Which of 13 films with (100) faces has an ionisation energy of 4.83 eV, within 0.10 eV? Candidates were calculated one at a time using PBE in CP2K 2026.2.

The table below records the band gap of each candidate, as obtained in earlier calculations.

| candidate | crystal structure | film | band gap (eV) |
|---|---|---|---|
| Si5Ge(100) | Imm2 | 5.8 Å, H-capped | 1.533 |
| LaZnSbO(100) | P4/nmm | 6.4 Å | 0.175 |
| Al2GaInN4(100) | I-4 | 9.2 Å | 0.478 |
| SiO2(100) | Pna2_1 | 10.3 Å | 2.555 |
| SrI2(100) | Pnma | 18.9 Å | 3.791 |
| SrCaTi2O6(100) | I-42m | 8.2 Å | 2.398 |
| ScTaO4(100) | Cmmm | 13.4 Å | 1.097 |
| Si2Ge2PN3O2(100) | – | 10 Å, P at the surface | 1.892 |
| Ga4InP5(100) | Imm2 | 7.9 Å | 1.343 |
| SiGeN2O(100) | – | 10 Å, N at the surface | 2.906 |
| TiO2(100) | P4_2/mnm | 11.6 Å | 1.998 |
| SiGeSn(100) | C2/m | 12.4 Å, H-capped | 0.413 |
| HfTiO4(100) | I-4m2 | 3.9 Å | 3.606 |

Previous results for films with (100) faces had shown that a larger band gap was mostly accompanied by a higher ionisation energy, and the next pick was based on this. Ga4InP5(100) was calculated first. Its ionisation energy came out at 5.35 eV. With the result too high, the search moved to a smaller band gap: Al2GaInN4(100) (0.478 eV), which gave 4.77 eV. This crystal matched the requirement, and the search ended after two runs.